Target: a change in volume per atom of -10.0 % for Be (hcp), within 0.4 %. Variable: pressure. Method: r2SCAN+rVV10 in VASP 6.6.1. The available settings are limited to 4, 8, 12 and 16 GPa.

The search begins at 12 GPa, with a result of -8.1 %. Too high. With one run the direction is unknown, so a second run is made at 4 GPa: -3.0 %. From a straight line through the two latest results, the target is expected near 15.0 GPa. At 16 GPa, the nearest setting available, the result is -10.2 %. This is within tolerance. The search ends.

Runs, in order of execution:

```
pressure (GPa)	change in volume (%)
12	-8.1
4	-3.0
16	-10.2
```